### Screening crystals with the half-Heusler structure by density

To find which of 9 crystals with the half-Heusler structure reaches a density of 7.6 g/cm³ (within 0.1 g/cm³), I ran PBE in CP2K 2026.2 on one candidate after another. These are the candidates and their mean atomic mass, which I already had.

| candidate | mean atomic mass (u) |
|---|---|
| LuNiP | 88.21 |
| SrHF | 35.88 |
| MnAuSn | 123.54 |
| ScAuGe | 104.85 |
| HfNiGe | 103.27 |
| RuMoSi | 75.03 |
| HfNiPb | 148.13 |
| HfNiSi | 88.42 |
| HfNiSn | 118.63 |

Among crystals with the half-Heusler structure, a higher mean atomic mass has mostly gone with a higher density in earlier results. I relied on that when picking candidates. First I calculated MnAuSn and got 9.3 g/cm³. Since the value is too high, the next choice is HfNiGe, whose mean atomic mass is lower at 103.27 u. The result is 10.2 g/cm³. That result for HfNiGe goes against the trend, so the mean atomic mass alone doesn't decide it. I continued from this point. Since the value is too high, the next choice is RuMoSi, whose mean atomic mass is lower at 75.03 u. The result is 7.6 g/cm³. So this crystal is the answer, after three runs.